## The biaxial strain in the (0001) plane at which TaNbCN (P3m1) reaches a target strain normal to the plane

For TaNbCN (P3m1), we search for the biaxial strain in the (0001) plane at which the strain normal to the plane equals -1.36 % within 0.10 %. All runs use PBEsol in VASP 6.6.1. Runs are possible at -2.4, -1.2, +1.2 and +2.4 %, and at no other setting.

We begin with -1.2 %. The result is 0.69 %. The current result is too high. We use the fact that a crystal that is stretched in a plane usually gets thinner across it and choose +2.4 % as the next setting. This run gives -1.42 %.

That is close enough to the target -1.36 %, and the search ends. It takes two runs in total. Interpolation between the runs puts exactly -1.36 % at about +2.30 %.